Among 11 crystals that contain gallium, the aim is to find one with an estimated Vickers hardness of 5.1 GPa, within 0.3 GPa, calculating one candidate at a time with PBE in the unnamed plane-wave code.

Listed in the following table is the bulk modulus of each candidate, as obtained in earlier calculations.

| candidate | structure | bulk modulus (GPa) |
|---|---|---|
| GaBP2 | P3m1 | 103.10 |
| GaAlN2 | Cm | 183.27 |
| GaP | zinc blende | 76.77 |
| GaAs | zinc blende | 60.54 |
| Al5GaAs6 | P31m | 66.20 |
| AlGaIn2AsP3 | Cm | 65.40 |
| GaInN2 | Cm | 142.03 |
| GaAlSb2 | Pmn2_1 | 47.21 |
| AlGa3SbAs2P | Cm | 60.39 |
| GaAlSb2 | R3m | 46.95 |
| GaAlSb2 | P-4m2 | 47.16 |

Among crystals that contain gallium, a higher bulk modulus has mostly gone with a higher estimated Vickers hardness in earlier results, and the choice of candidates follows this.

The first candidate is Al5GaAs6, with an estimated Vickers hardness of 5.9 GPa. Too high a result points to a lower bulk modulus, and AlGa3SbAs2P, at 60.39 GPa, is calculated next, yielding 5.8 GPa. To bring the value down, the next candidate is GaAlSb2 (Pmn2_1), whose bulk modulus is lower at 47.21 GPa. The result is 4.4 GPa. After three runs, the search ends without a match. Going by the results so far and the rule that guided the search, the wanted crystal should have a bulk modulus between 47.21 GPa and 60.39 GPa, yet none of the untried candidates falls in that range. The closest result was that of GaAlSb2 (Pmn2_1), with 4.4 GPa.